Targeting a given minimum direct gap within crystals that contain selenium

The candidates are 14 crystals that contain selenium, and the target is a minimum direct gap of 1.05 eV, within 0.10 eV. Calculations with vdW-DF-C09 in SIESTA 5.4.2 treat them one at a time. Structural relaxation preceded these calculations and used PBEsol. For all candidates, the mean atomic mass is available beforehand:

```
candidate,structure,mean atomic mass (u)
Ag2H6SeSO10,P1,24.64
MgZn4Se4S,R3m,63.38
CdPbSeS,R3m,107.66
KAlSe2,C2/c,56.01
Pb5Te2Se2S,R3m,148.12
SnPb3Te2Se2,C2/m,144.18
Pb4Se3S,Pmmm,137.22
KFeSe2,C2/c,63.22
LaLuMgSe4,I4mm,93.44
Li2H6SeSO10,P1,14.55
RbLiSe,P4/nmm,57.13
La2CuAuSe4,Pma2,106.78
Mg2GeSe2O2,Cm,44.45
ZnCdSe2,P6_3mc,83.93
```

Among crystals that contain selenium, a higher mean atomic mass mostly goes with a smaller minimum direct gap, according to earlier results. The search uses this trend to pick the next candidate.

LaLuMgSe4 comes first and gives 1.53 eV. With the result above the target, the search moves to a higher mean atomic mass and takes La2CuAuSe4 (106.78 u), which gives 0.99 eV. This crystal is the one sought, which ends the search after two runs.